The aim was to identify, among 13 crystals that contain carbon, a crystal whose mean nearest-neighbour distance is 2.05 Å to within 0.02 Å, with each candidate calculated in turn by MACE-MPA-0 in MACE 0.3.16.

For every candidate, the mean atomic mass was available beforehand and is given below.

<table>
<tr><th>candidate</th><th>mean atomic mass (u)</th></tr>
<tr><td>ZrNb2Mo3C6 (P2/m)</td><td>53.08</td></tr>
<tr><td>Mn6SiGeC2 (P4/mmm)</td><td>45.44</td></tr>
<tr><td>Na2MgC2O6 (R-3)</td><td>17.30</td></tr>
<tr><td>GeSn2C (P-4m2)</td><td>80.52</td></tr>
<tr><td>YNi2B2C (I4/mmm)</td><td>39.99</td></tr>
<tr><td>GeC (Cm)</td><td>42.32</td></tr>
<tr><td>HfTaAlC (P-6m2)</td><td>99.61</td></tr>
<tr><td>TaNb3C4 (Pmmm)</td><td>63.46</td></tr>
<tr><td>TaW3C2N2 (Pmm2)</td><td>98.06</td></tr>
<tr><td>MoSiC2 (P6_3mc)</td><td>37.01</td></tr>
<tr><td>Zr6CN5 (Cmmm)</td><td>52.45</td></tr>
<tr><td>NbC (WC type)</td><td>52.46</td></tr>
<tr><td>CaNi3C (Pm-3m)</td><td>45.63</td></tr>
</table>

In earlier results for crystals that contain carbon, crystals with a higher mean atomic mass mostly had a larger mean nearest-neighbour distance as well, which guides the selection here.

The search starts with GeC, which yields a mean nearest-neighbour distance of 1.82 Å.

The value lies below the target, and the next candidate, TaNb3C4, has a higher mean atomic mass of 63.46 u. It yields 2.24 Å.

On a linear estimate from the two most recent results, the target corresponds to a mean atomic mass near 53.90 u. The closest remaining candidate is ZrNb2Mo3C6, at 53.08 u. Its result is 2.21 Å.

Being too high, this led us to a candidate with a lower mean atomic mass, namely Mn6SiGeC2 (45.44 u), for which the calculation gives 2.06 Å.

This crystal is therefore the one that was looked for, and the search ends after four runs.